The task was to determine the share of B replaced by Al that brings the density of BP (zinc blende) to 2.76 g/cm³ within 0.03 g/cm³. I used PET-OMAD-S in UPET for this. As it stands, we can compute results at 0, 25, 50, 75 and 100 % and at no other settings.

The starting point was 0 %, where the result was 3.01 g/cm³. With the extreme setting of the first run giving too high a result, every remaining candidate lay on a single side of it. Of these, 50 % was tried next, and the calculation returned 2.64 g/cm³. Drawing a straight line through the last two results, one arrives at about 34 %. The closest setting available is 25 %, and it gave 2.78 g/cm³. As this is within the tolerance, no further runs were needed. The search took three runs in total.